We look for the biaxial strain in the (100) plane that brings the band gap of Si2GeO6 (C222) to 4.1 eV, to within 0.1 eV, calculating with PBEsol in VASP 6.6.1. Only the settings 0, +1.2, +2.4 and +3.6 % were available for the calculations.

The search begins at 0 %, with a result of 4.6 eV. Our first run used the outermost setting there is, and the value it gave is too high. That leaves just one side to explore, so we move on to +2.4 %, which yields 4.3 eV.

The straight line through the last two points meets the target at roughly +4.0 %. At +3.6 %, the closest available setting, the result is 4.1 eV. Since the result now agrees with the target within the tolerance, no further runs are needed.

All of the runs described above are gathered in the table that follows, in the order they were made.

| strain (%) | band gap (eV) |
|---|---|
| 0 | 4.6 |
| 2.4 | 4.3 |
| 3.6 | 4.1 |